The goal is a Debye temperature of 224.8 K, within 20.0 K, found among 17 crystals of space group P3m1. The Debye temperature of each candidate is calculated in turn with PET-MAD-S 1.6 in UPET.

For reference, the table below gives the mean nearest-neighbour distance of the candidates, taken from earlier calculations.

```
candidate      mean nearest-neighbour distance (Å)
LuZnAgP2                                     2.550
Ta3VC2                                       2.141
TaNb2Si3C6                                   1.960
B4Sb2AsP                                     2.104
GaInAsP                                      2.438
In4AsP3                                      2.568
ZrCuN2                                       1.997
ZrHfN2                                       2.265
AlWC2                                        1.977
Sc3AlIn2N6                                   2.060
InAlN2                                       1.951
Ge5PbC6                                      1.995
Al3GaSb2As2                                  2.520
AlGaIn4Sb2As4                                2.581
Al2PN                                        2.022
Si3Ge2Sn                                     2.430
GaB2P3                                       2.024
```

We can use a trend seen before in crystals of space group P3m1: a larger mean nearest-neighbour distance mostly comes with a lower Debye temperature. It points to the next candidate. For Ge5PbC6, the first candidate, the calculation gives 592.2 K. The last result sits above the target. Next comes LuZnAgP2, with its larger mean nearest-neighbour distance of 2.550 Å, and it gives 209.1 K. This is the one. No further candidates are needed.